Here we search for the strain along [001] under uniaxial stress that brings the band gap of SiGe5N8 (F-43m) to 1.83 eV within 0.01 eV, using PBE in GPAW. The available settings are 0, +0.5, +1 and +1.5 %, and no others can be used for a run.

Our first calculation is at +1.5 %. It gives 1.79 eV. With the first run at one end of the range giving too low a value, the search can only continue toward the other end. The next step is +0.5 %, which yields 1.87 eV.

A linear estimate from the last two runs puts the target near +1.00 %. We run at +1 %, the closest available setting, and get 1.83 eV. This is close enough to 1.83 eV, so the search is complete after three runs.

All the runs above appear in the table below, in the order in which they were performed.

| strain (%) | band gap (eV) |
|---|---|
| 1.5 | 1.79 |
| 0.5 | 1.87 |
| 1 | 1.83 |